Using PBE in VASP, I searched for the biaxial strain in the (11-20) plane at which MgZn2CdO4 (P3m1) has a minimum direct gap of 0.50 eV, to within 0.01 eV. The available runs cover 0, +0.75, +1.5 and +2.25 % and nothing in between.

The run at +1.5 % comes out at 0.46 eV. That is too low, and one run does not tell me which way to go, so I try 0 % next. It gives 0.53 eV. By a linear estimate from the last two runs, the target lies near +0.64 %. I run the closest available setting, +0.75 %, and get 0.50 eV. That is close enough, so no further runs were needed.